Let's find the biaxial strain in the (0001) plane at which the volume per atom of Eu2TeSe (R-3m) hits 32.13 Å³, within 0.06 Å³. We use SevenNet with SevenNet-l3i5 for each run. The list of possible settings is short: -1.6, -0.8, 0, +0.8 and +1.6 %. Nothing outside that list can be run.

The first run is at -1.6 %, and it gives 31.81 Å³. Here the physics tells us where to go: stretching a crystal usually gives it more volume. Our value is too low, so we step to 0 % and get 32.43 Å³. The linear estimate from the last two runs is about -0.77 %. We take -0.8 %, the nearest setting we have, which gives 32.12 Å³. We can stop here. The run at -0.8 % gives 32.12 Å³, close enough to 32.13 Å³, and the search took three runs.